To find the share of Ga replaced by Al that brings the density of Ga3InO6 (Cm) to 4.999 g/cm³ (within 0.070 g/cm³), a series of MACE-MPA-0+D3(BJ) calculations was run in MACE. Runs are available only at 0, 16.7, 66.7, 83.3 and 100 %.

Run 1 was made at 100 % and gave 4.540 g/cm³. Too low at the extreme setting means every candidate left lies on one side of it. The next run uses 66.7 % and returns 5.020 g/cm³.

That is within tolerance of the target, so the search stops here. An exact value of 4.999 g/cm³ would correspond to roughly 68.2 %, interpolated between runs.